We sought the pressure at which the volume per atom of Li (bcc) reached 11.8 Å³ to within 0.2 Å³, using PBEsol calculations in the unnamed plane-wave code. The search was limited to the settings for which runs were possible, namely -2, -1, 0, 0.9, 1.8, 2.1, 4.2, 4.5, 9, 15, 18, 22.5, 30, 45 and 60 GPa.

A first run at 0 GPa gave 20.2 Å³.
The value was too high. Since pressure lowers the volume per atom, the next run used 2.1 GPa, which gave 17.9 Å³.
Following a straight line through the previous two runs to about 7.67 GPa, we ran at the nearest setting, 9 GPa, and obtained 14.1 Å³.
A straight line through the last two runs reached the target at about 13.18 GPa. The nearest available setting was 15 GPa, which gave 12.4 Å³.
From a straight line through the last two points, the target lay at about 17.12 GPa. The run at 18 GPa, the nearest setting, gave 11.8 Å³.
It was within the tolerance, so the search stopped there.